We look for the thickness of a film with (100) faces at which Zr2N (rutile) has a density of states near the Fermi level of 0.887 states/eV per atom, within 0.020 states/eV per atom, using PBEsol calculations in VASP. Calculations are available only at the following settings: 5.4, 8.1, 10.7 and 13.4 Å.

Starting at 8.1 Å, the run gives 1.047 states/eV per atom.
Since the result is too high and one run cannot tell the direction, a second run follows at 13.4 Å. It gives 0.807 states/eV per atom.
Since the target falls between the runs at 8.1 Å and 13.4 Å, we try 10.7 Å, between them, and obtain 0.897 states/eV per atom.
The result is close enough to the target of 0.887 states/eV per atom, and the search stops here.